The search covers 16 crystals that contain indium, of which one with a band gap of 1.0 eV, to within 0.2 eV, is required. Each candidate is calculated individually with HSE06 in VASP. The crystal structures had been relaxed beforehand with r2SCAN. The following table lists the candidates together with their known mean atomic mass.

```json
[
  {"candidate": "Sc3InO (Pm-3m)", "mean atomic mass (u)": 53},
  {"candidate": "Al7InN8 (P-3m1)", "mean atomic mass (u)": 26},
  {"candidate": "GaInSb2 (R3m)", "mean atomic mass (u)": 107},
  {"candidate": "InCuSeS (I2_12_12_1)", "mean atomic mass (u)": 72},
  {"candidate": "GaIn4As5 (Imm2)", "mean atomic mass (u)": 90},
  {"candidate": "Sc3InO6 (Cm)", "mean atomic mass (u)": 35},
  {"candidate": "Y3AlInN5 (Imm2)", "mean atomic mass (u)": 48},
  {"candidate": "In2SbAs (P4/nmm)", "mean atomic mass (u)": 107},
  {"candidate": "AlGaIn2P4 (Cm)", "mean atomic mass (u)": 56},
  {"candidate": "Sc3Al2InN6 (Cm)", "mean atomic mass (u)": 32},
  {"candidate": "Ga4In2Sb3As3 (P3m1)", "mean atomic mass (u)": 92},
  {"candidate": "Ga3In4BSb8 (P3m1)", "mean atomic mass (u)": 103},
  {"candidate": "YIn2Cu3O6 (C2/m)", "mean atomic mass (u)": 50},
  {"candidate": "ScAl4InN6 (C2/m)", "mean atomic mass (u)": 29},
  {"candidate": "In3SbAsP (Imm2)", "mean atomic mass (u)": 95},
  {"candidate": "In3AsP2 (I-4m2)", "mean atomic mass (u)": 80}
]
```

Among crystals that contain indium, a higher mean atomic mass has in earlier results mostly gone together with a smaller band gap. The search draws on this tendency.

GaIn4As5 is calculated first and gives 0.5 eV. Being too low, this value points to a crystal with a lower mean atomic mass. In3AsP2, with 80 u, is calculated next and gives 1.0 eV. This crystal thus satisfies the criterion, and the search ends here.